### Screening crystals that contain oxygen for a target volume per atom

Among 10 crystals that contain oxygen, we look for a volume per atom of 9.371 Å³, allowing 0.200 Å³. Candidates are calculated one after another with PBEsol in CP2K 2026.2. For all candidates, the mean atomic mass is known in advance:

| candidate | structure | mean atomic mass (u) |
|---|---|---|
| Li2O | antifluorite | 9.96 |
| KLiTa2O6 | C2 | 50.39 |
| LaFeNO | P4/nmm | 56.19 |
| RuO2 | Pa-3 | 44.36 |
| TiO2 | fluorite | 26.62 |
| ZnCd5O6 | P-3m1 | 60.29 |
| VAlO4 | I-4m2 | 23.65 |
| KH2Br3O | Pc | 42.40 |
| SrCdO2 | P4/mmm | 58.01 |
| CeSnO4 | P4/mmm | 53.80 |

Since earlier results for crystals that contain oxygen mostly pair a higher mean atomic mass with a larger volume per atom, we choose candidates accordingly.

1. The first result, for SrCdO2, is 15.023 Å³.
2. The value is above the target. The next candidate should have a lower mean atomic mass. RuO2 has 44.36 u, and it gives 9.406 Å³.

That matches the target of 9.371 Å³, so this is the crystal sought.